One candidate at a time, the Fermi velocity of 11 crystals that contain platinum is calculated with TM in VASP until one lies within 0.2 ×10⁵ m/s of 7.6 ×10⁵ m/s.

From earlier calculations, the volumes per atom of the candidates are as follows.

```
candidate,volume per atom (Å³)
PdPtSi (half-Heusler),15.164
CuPt2 (I4/mmm),13.838
PtIrWMo (Pmmm),14.896
PtBi (NiAs type),22.644
NbCo2Pt (Heusler),13.446
NbPt (Pmma),16.003
PtW (Pmma),15.152
PtSb (NiAs type),20.377
CoPtSi (half-Heusler),13.477
NbPtMo2 (P4/mmm),15.873
TaPt3 (Cu3Au type),15.477
```

The choice draws on earlier results for crystals that contain platinum: those with a larger volume per atom mostly show a higher Fermi velocity.

The first candidate is PtW, with a Fermi velocity of 4.0 ×10⁵ m/s. Too low. Next comes PtSb, whose volume per atom is larger, at 20.377 Å³, and its result is 7.5 ×10⁵ m/s. With this result, the crystal sought has been found.